Target: volume per atom of Li2NbCo3O8 (R-3m) equal to 9.35 Å³ (tolerance 0.01 Å³). Varied: strain along [1-100] under uniaxial stress. Method: PET-MAD-S 1.6+D3(BJ), UPET. Runs exist for -3, -2, -1 and 0 % only. Other settings are not covered.

Starting value: 9.46 Å³ at 0 %.
−1 % is chosen next. The value so far is too high, and stretching a crystal usually gives it more volume. The run with −1 % gives 9.43 Å³.
A linear estimate based on the last two runs gives −3.7 %. The closest available setting is −3 %. It yields 9.35 Å³.
That lies within the tolerance, so no further runs are made.

The runs described above are listed below in the order in which they were made.

| strain (%) | volume per atom (Å³) |
|---|---|
| 0 | 9.46 |
| −1 | 9.43 |
| −3 | 9.35 |